Among 13 sheets that contain hafnium, I searched for a band gap of 0.256 eV within 0.030 eV, running PBE+D3(BJ) in GPAW 26.7.0 for one candidate at a time.

Earlier calculations give the following mean nearest-neighbour distances for the candidates:

```
candidate                   form  mean nearest-neighbour distance (Å)
ZrHf2Ti2S10             2 layers                                 2.46
ZrHf3Se3S5          single layer                                 2.58
HfTaSe4                 2 layers                                 2.62
HfSnSe2S2               3 layers                                 2.61
ZrHfSe4                 4 layers                                 2.67
ZrHfSnSe6               2 layers                                 2.66
HfTiS4              single layer                                 2.46
Hf2TiSe6            single layer                                 2.60
HfPt2S6             single layer                                 2.42
Hf2As2IBr           single layer                                 2.71
HfSbCl                  2 layers                                 2.74
ZrHfTaSe6           single layer                                 2.63
Hf2IBrN2     parallel, I over Hf                                 2.42
```

Among sheets that contain hafnium, a larger mean nearest-neighbour distance has mostly gone with a smaller band gap in earlier results, so the search uses that.

1. Starting with HfPt2S6, the band gap comes out as 1.517 eV.
2. Too high. Moving to a larger mean nearest-neighbour distance, I ran HfSbCl (mean nearest-neighbour distance 2.74 Å) and got 0.000 eV.
3. Too low, so next a crystal with a smaller mean nearest-neighbour distance: ZrHfSnSe6 (2.66 Å), which gives 0.316 eV.
4. A straight line through the last two results puts the target at a mean nearest-neighbour distance of about 2.68 Å. The closest remaining candidate is ZrHfSe4 (2.67 Å), which gives 0.240 eV.

This crystal meets the target within the tolerance. Total: four runs.